### Finding the pressure that gives RbPbBr3 (cubic perovskite) the wanted band gap

We looked for the pressure at which the band gap of RbPbBr3 (cubic perovskite) comes to 1.012 eV, give or take 0.040 eV. All runs were done with SCAN in VASP 6.6.1. The available runs cover 0, 2, 4 and 6 GPa, and nothing in between or beyond.

At 0 GPa, the first result is 1.886 eV. An extreme setting was tried first. The value there is too high. Only one direction is left open. Setting 4 GPa is run next. It yields 1.261 eV. A straight line through the last two runs reaches the target at about 5.6 GPa. The nearest available setting is 6 GPa, which gives 0.992 eV. This is close enough to the target of 1.012 eV, and the search ends after three runs.